We look for the shear strain between [100] and [001] at which WSi2 (I4/mmm) has a mean nearest-neighbour distance of 2.582 Å. A difference of 0.001 Å is allowed. The runs use PBEsol in the unnamed code. Only a fixed set of settings can be used. These are 0, +1.8, +3.6 and +5.4 %.

We begin with 0 % and obtain 2.596 Å. The first run used the setting at one end of the range, and its result was too high. Only settings on one side remain. The next run uses +1.8 % and gives 2.591 Å. By a straight line through the last two runs, the target lies near +5.0 %. The nearest setting is +5.4 %. It yields 2.569 Å. A straight line through the last two runs reaches the target at about +3.3 %. The nearest available setting is +3.6 %. It gives 2.582 Å. That is within the tolerance, so the search stops here.